The question is which of 8 crystals with the fluorite structure has a minimum optical phonon frequency of 261.5 cm⁻¹, within 3.0 cm⁻¹. We calculate the minimum optical phonon frequency with r2SCAN in the unnamed plane-wave code, one candidate at a time. We start from the mean nearest-neighbour distance of each candidate, which earlier calculations provide:

| candidate | mean nearest-neighbour distance (Å) |
|---|---|
| CaF2 | 2.355 |
| CeO2 | 2.354 |
| ZrO2 | 2.204 |
| SrF2 | 2.507 |
| NbH2 | 1.969 |
| BaF2 | 2.682 |
| HgF2 | 2.402 |
| MgF2 | 2.132 |

Earlier results for crystals with the fluorite structure show that those with a larger mean nearest-neighbour distance mostly have a lower minimum optical phonon frequency. We use this to guide the choice of candidates.

A first run for CeO2 yields 267.5 cm⁻¹. Since the value is too high, we picked CaF2, which has a larger mean nearest-neighbour distance of 2.355 Å. The result is 263.2 cm⁻¹. This is within the tolerance, so this crystal is the one sought.